Using PBEsol in VASP, I searched for the strain along [010] under uniaxial stress that gives GaIn2Te2Se (Immm) a density of 6.80 g/cm³, within 0.01 g/cm³. My calculations cover -3, -1.5, 0, +1.5 and +3 % and nothing else.

Starting at 0 %, I get 6.68 g/cm³. The value so far is too low. Since stretching a crystal usually lowers its density, I moved to -1.5 %, which gave 6.74 g/cm³. A straight line through the last two runs reaches the target at about -3.0 %. The nearest available setting is -3 %, which gives 6.80 g/cm³. This falls within the tolerance, so I ended the search.

All runs mentioned so far are summarized below, in the order they were done.

```json
[
  {"strain (%)": 0, "density (g/cm³)": 6.68},
  {"strain (%)": -1.5, "density (g/cm³)": 6.74},
  {"strain (%)": -3, "density (g/cm³)": 6.80}
]
```